### Finding a match for a given formation energy in crystals that contain zirconium

This memo tracks a search over 12 crystals that contain zirconium. Target formation energy: -2.589 eV/atom, within 0.100 eV/atom. Runs use SCAN in VASP 6.6.1, one crystal at a time.

The table lists the mean nearest-neighbour distance for each candidate, from earlier calculations.

```
candidate	mean nearest-neighbour distance (Å)
ZrAl2PbO6 (P4/mmm)	1.9820
Ba2ZrSnO6 (P4/mmm)	2.2433
Zr2GaSb3 (P-4m2)	2.9035
ZrTiPb2O6 (Pmm2)	2.0372
CaZrAl2O6 (P4/mmm)	1.9641
ZrTi2N3 (P-3m1)	2.1582
Sr2ZrSnO6 (I4/m)	2.1705
ZrInNi2 (P6_3/mmc)	2.5843
Zr2Hf2C (P4/mmm)	2.4574
ZrAl2PbO6 (R32)	1.9660
Zr4NiPt3Ge4 (R3m)	2.5940
Ba2ZrTiO6 (Fm-3m)	2.1816
```

Guide for the choice: among crystals that contain zirconium, a larger mean nearest-neighbour distance has mostly come with a higher formation energy in earlier results.

Run 1 is ZrTi2N3. The formation energy comes out at -1.941 eV/atom.

The result is above target. We move to a smaller mean nearest-neighbour distance and pick ZrAl2PbO6 (P4/mmm) (1.9820 Å). Result: -2.865 eV/atom.

Linear estimate from the last two results: mean nearest-neighbour distance near 2.0346 Å. Closest remaining candidate: ZrTiPb2O6, at 2.0372 Å. Result: -2.654 eV/atom.

This is the crystal that was looked for. The search ends after three runs.